## The band gap of crystals that contain selenium: selecting a candidate with a desired value

To find a crystal with a band gap of 1.57 eV, within 0.06 eV, among 9 crystals that contain selenium, the candidates are calculated successively with MN12-SX in VASP 6.6.1. Prior to these calculations, all structures were relaxed with r2SCAN.

The mean atomic mass of each candidate, already known, is listed in the following table.

```json
[
  {"candidate": "SrBi2Se6 (P-31m)", "mean atomic mass (u)": 108.82},
  {"candidate": "AlGaCu2Se2S2 (C2)", "mean atomic mass (u)": 55.73},
  {"candidate": "Cd2HgSeS2 (Imm2)", "mean atomic mass (u)": 94.75},
  {"candidate": "AlGaSe2 (I4/mcm)", "mean atomic mass (u)": 63.66},
  {"candidate": "MgZn2TeSe2 (P3m1)", "mean atomic mass (u)": 73.43},
  {"candidate": "AlPSe4 (I-4)", "mean atomic mass (u)": 62.31},
  {"candidate": "Zn2CdTeSe2 (P3m1)", "mean atomic mass (u)": 88.12},
  {"candidate": "ZnCd2SeS2 (Imm2)", "mean atomic mass (u)": 72.22},
  {"candidate": "Zn2BeTeSe2 (P3m1)", "mean atomic mass (u)": 70.89}
]
```

Earlier results for crystals that contain selenium show that those with a higher mean atomic mass mostly have a smaller band gap, and this guides the choice of candidates.

For SrBi2Se6, the first candidate, the calculation yields 0.00 eV. This result is too low, so a crystal with a lower mean atomic mass is taken next: MgZn2TeSe2, with a mean atomic mass of 73.43 u. It gives 1.44 eV. A linear estimate from the last two results suggests a mean atomic mass of roughly 70.24 u. Among the candidates left, Zn2BeTeSe2 (70.89 u) is nearest, and its calculation yields 2.28 eV. To lower the result, the search moves to a higher mean atomic mass, selecting ZnCd2SeS2 (72.22 u). The value obtained is 2.01 eV. On the basis of the results obtained so far and the criterion that guided the search, the desired crystal would be expected to have a mean atomic mass between 72.22 u and 73.43 u. None of the remaining candidates falls within this interval, and the search therefore ends without a match. The closest result was that of MgZn2TeSe2, at 1.44 eV.